# Volume per atom of CuPd (CsCl type) as a function of biaxial strain in the (111) plane

The goal is a volume per atom of 12.540 Å³ for CuPd (CsCl type), within 0.010 Å³. The setting varied is the biaxial strain in the (111) plane. Calculations use MEAM in LAMMPS. Only the settings -1.5, -1, -0.5 and 0 % are available for runs.

The search starts at 0 %. The result is 12.704 Å³. The current value is too high. It is known that stretching a crystal usually gives it more volume. The search therefore moves to −0.5 %, which gives 12.632 Å³. A linear estimate from the last two runs puts the target near −1.14 %. The closest setting that can be used is −1 %. It gives 12.564 Å³. The direction was right, but the step was too small. A run at −1.5 %, further along, follows. The result is 12.502 Å³. The target of 12.540 Å³ lies between the results for −1.5 % and −1 %. These two settings are neighbours in the available range. Neither result is within the tolerance. The closest is −1 %, with 12.564 Å³. A straight line between the two results reaches the target at about −1.19 %.

The table below lists all runs described above, in the order in which they were made.

```
strain (%)  volume per atom (Å³)
0                         12.704
−0.5                      12.632
−1                        12.564
−1.5                      12.502
```